ScInO3 (P6_3/mmc): volume per atom as a function of biaxial strain in the (0001) plane

Calculations with MACE-MPA-0, performed in MACE, were used to establish at which biaxial strain in the (0001) plane the volume per atom of ScInO3 (P6_3/mmc) came to 13.30 Å³ within a tolerance of 0.02 Å³. No settings other than -0.75, 0, +0.75 and +1.5 % could be used for the runs.

A first calculation was carried out at +1.5 % and gave 13.42 Å³.

The current value was too high, and because stretching a crystal usually gives it more volume, the search turned to the side this implied. At +0.75 % the result was 13.30 Å³. The value was within the tolerance, so the search concluded after two runs.